**Finding a crystal with a given elastic constant C11 among crystals with the antifluorite structure**

Here the question is which of 13 crystals with the antifluorite structure reaches an elastic constant C11 of 73.7 GPa, give or take 9.0 GPa. The elastic constant C11 is computed for one candidate at a time, with PET-MAD-S 1.6 in UPET. Earlier calculations provide the volume per atom of all candidates, listed here.

| candidate | volume per atom (Å³) |
|---|---|
| Zn2Pt | 17.370 |
| Ga2Au | 18.844 |
| Cd2C | 16.507 |
| Zn2Ge | 17.767 |
| In2Ge | 26.512 |
| Mg2C | 13.412 |
| Ga2Pt | 17.539 |
| Zn2C | 11.260 |
| Al2Au | 18.254 |
| In2Au | 23.678 |
| Zn2Sn | 21.291 |
| Zn2Si | 16.875 |
| Ag2Pb | 24.923 |

For crystals with the antifluorite structure, earlier results suggest that the elastic constant C11 is mostly lower where the volume per atom is larger. We use this as a guide.

The first candidate is Al2Au, and its elastic constant C11 comes out as 134.7 GPa.

The value is too high. Zn2Sn, whose volume per atom is larger at 21.291 Å³, comes next and gives 65.6 GPa.

That is within the tolerance, so the search ends with this crystal.